The task is to find, among 12 films that contain selenium, one with an ionisation energy of 6.4 eV, to within 0.1 eV. Each candidate needs its own PBEsol calculation in GPAW. Earlier calculations give the band gap for every candidate. We collect these values in the following table.

```
candidate        crystal structure                    film  band gap (eV)
CdPbSe2(100)                Pmn2_1                   8.1 Å            1.2
Sn3TeSe3S2(110)                  –  8 Å, Te at the surface            0.4
BeSe(110)              zinc blende                   3.6 Å            3.3
Ge2SeS(010)                     Cm                   7.7 Å            0.8
Nb2SeCO2(100)                 P2_1                  16.3 Å            0.6
ZnSe(11-20)               wurtzite                  11.9 Å            1.9
Mg4TeSe3(010)                   Cm                  10.7 Å            2.4
MgSe(11-20)               wurtzite                   4.2 Å            3.1
LiAsSe2(110)                  C2/m                  10.8 Å            0.5
Pb3Te2Se(001)                 Immm                  13.4 Å            0.3
Y4TeSeC2(11-20)                  –  7 Å, Te at the surface            0.7
ZnHgSeS(11-20)                 R3m                  12.2 Å            1.0
```

For films that contain selenium, previous calculations show that band gap and ionisation energy mostly rise together. A larger band gap thus points to a higher ionisation energy, and we choose accordingly. Mg4TeSe3(010) comes first, with an ionisation energy of 6.0 eV. Since the value falls short of the target, MgSe(11-20) comes next, with a larger band gap of 3.1 eV. It gives 6.4 eV. That matches the target of 6.4 eV, and the search ends after two runs.